Pressure required for a given maximum zone-centre phonon frequency without LO shift of SrZn2P2 (P-3m1)

This memo describes a search for the pressure at which SrZn2P2 (P-3m1) has a maximum zone-centre phonon frequency without LO shift of 313.39 cm⁻¹, with a tolerance of 2.00 cm⁻¹. The calculations use PBEsol in VASP. Calculations are available only at the following settings: 0, 3, 6 and 12 GPa.

A first calculation at 0 GPa yields 298.17 cm⁻¹.

The first run, at the extreme setting, fell short of the target. The search is thus confined to one side, and the next run, at 3 GPa, gives 312.49 cm⁻¹.

This meets the target: at 3 GPa, the value is 312.49 cm⁻¹. In total, two runs were required.